This search looked among 10 crystals that contain aluminium for one with a band gap of 1.965 eV, within 0.100 eV, calculating one candidate after another with PBEsol in CP2K 2026.2. Relaxation of the structures had been done with PBE, ahead of the calculations listed here.

The mean atomic mass of each candidate was already known and is listed below.

| candidate | structure | mean atomic mass (u) |
|---|---|---|
| YScAl2In4N8 | Fmm2 | 47.45 |
| AlNi2As | Pmn2_1 | 54.82 |
| Al2InN3 | Immm | 35.13 |
| Sr2TaAlO6 | Fm-3m | 47.92 |
| Al7GaN8 | P3m1 | 23.17 |
| TaAl7Rh3W | P312 | 71.87 |
| La3TiAl2O9 | P-3m1 | 44.17 |
| Al2CoRh | P4/mmm | 53.95 |
| Al2TeC | R3m | 48.39 |
| AlGaCdS4 | P2 | 48.19 |

Earlier results for crystals that contain aluminium showed that those with a higher mean atomic mass mostly had a smaller band gap. This guided the choice of candidates.

First, Al2CoRh was calculated: 0.000 eV. This was too low, so a crystal with a lower mean atomic mass came next: Al2InN3, whose mean atomic mass was 35.13 u. It gave 2.257 eV. Being too high, the result pointed to a higher mean atomic mass. La3TiAl2O9 (44.17 u) was calculated next and gave 0.000 eV. The search ended without a match. From the results so far and the rule that guided the search, the wanted crystal was expected to have a mean atomic mass between 35.13 u and 44.17 u, but none of the untried candidates fell in that range. The closest result was that of Al2InN3, at 2.257 eV.